Using PBE in VASP, we search for the pressure that brings the density of NbNiSi4 (F222) to 5.39 g/cm³, accepting any result within 0.01 g/cm³. Only the settings 0, 2, 4, 6 and 8 GPa are available for runs.

The search begins at 0 GPa, with a result of 5.26 g/cm³. Our current value was too low. Physics helps here: pressure raises the density. That fixes the side of the next setting, 2 GPa, and the run there gave 5.33 g/cm³. Drawing a straight line through the last two results puts the target at roughly 3.7 GPa. The next run was therefore at 4 GPa, the nearest available setting, and gives 5.39 g/cm³. That meets the target of 5.39 g/cm³ within the tolerance, which ends the search after three runs.